Here the question is at what biaxial strain in the (100) plane the volume per atom of SiGe7 (Pmm2) comes to 23.727 Å³ within 0.050 Å³, and it is answered by GFN1-xTB calculations run in tblite. Runs are restricted to -1, 0, +1 and +2 %.

The search begins at 0 %, where the result is 24.040 Å³.

It is known that stretching a crystal usually gives it more volume. With the current value too high, -1 % is chosen next and yields 23.754 Å³.

That is close enough to 23.727 Å³, and the search concludes after two runs.